How the biaxial strain in its plane can be chosen to give MoS2 (single layer) a required film height

We wish to determine the biaxial strain in its plane that brings the film height of MoS2 (single layer) to 3.17 Å, to within 0.01 Å. The calculations are made in GPAW 26.7.0 with PBEsol. In the present case, a calculation can be run at -2.4, -1.2, 0, +1.2 and +2.4 % only.

The first run, at 0 %, gives 3.12 Å.

The result falls short of the target. With only one point, the right direction is unknown, so a second calculation follows at -1.2 %. It gives 3.15 Å.

A linear estimate from the last two runs places the target near -2.0 %. The closest setting we can use is -2.4 %, and there the result is 3.17 Å.

This is within the tolerance of the target, so the search ends here after three runs.